### Finding a target Debye temperature among crystals of three elements

Goal: a Debye temperature of 296.20 K, to within 20.00 K. The candidates are 11 crystals of three elements. PBEsol calculations in the unnamed code are run for one at a time. The volume per atom of every candidate is known from earlier calculations. Here they are.

```
candidate             volume per atom (Å³)
Cd2AsP3 (C2)                        22.316
MgGa2Se4 (I-4)                      24.948
ThY3N4 (Pm-3m)                      15.055
AsNO (I2_12_12_1)                   14.949
NiAuSn (I4/mmm)                     16.963
Na2SnO2 (P2_12_12_1)                16.350
Ni2CuSn3 (R-3c)                     17.181
CrWSi4 (C2/m)                       12.553
SrCa2As2 (P-3m1)                    29.634
MgTiO3 (R3c)                        10.160
TaCuIr2 (P4/mmm)                    14.174
```

Among crystals of three elements, a larger volume per atom mostly goes with a lower Debye temperature. Earlier results show this. We use it to pick the next candidate. The first candidate is MgGa2Se4. Its Debye temperature comes out at 232.18 K. That is too low. So a crystal with a smaller volume per atom comes next: Cd2AsP3, whose volume per atom is 22.316 Å³. It gives 272.54 K. Below target, so the search turns to a smaller volume per atom. Ni2CuSn3 has 17.181 Å³ and gives 306.71 K. The result matches 296.20 K within the tolerance. The search among the crystals stops here.